We search 10 crystals of space group Fmm2 for a minimum direct gap of 3.23 eV, within 0.20 eV. Candidates are calculated one by one with PBE in CP2K 2026.2.

From earlier calculations, the candidates have these mean nearest-neighbour distances:

```
candidate   mean nearest-neighbour distance (Å)
K3PSe2S2                                 2.5285
Na3PSe2S2                                2.4193
Si3SnO8                                  1.6404
AlGaIn2P4                                2.4342
Cs2SnI3Br3                               3.0824
AlGaIn2N4                                1.9918
Si3Ge                                    2.3801
ZrSi3O8                                  1.6498
Si3Sn                                    2.4331
HfSi3O8                                  1.6463
```

Earlier results on crystals of space group Fmm2 show mean nearest-neighbour distance and minimum direct gap moving in opposite directions in most cases. So a larger mean nearest-neighbour distance points to a smaller minimum direct gap. First comes Si3Ge, with a result of 0.49 eV. The result falls short of the target, so a smaller mean nearest-neighbour distance is needed. Si3SnO8 has 1.6404 Å and gives 3.32 eV. That matches the target of 3.23 eV. The search ends here.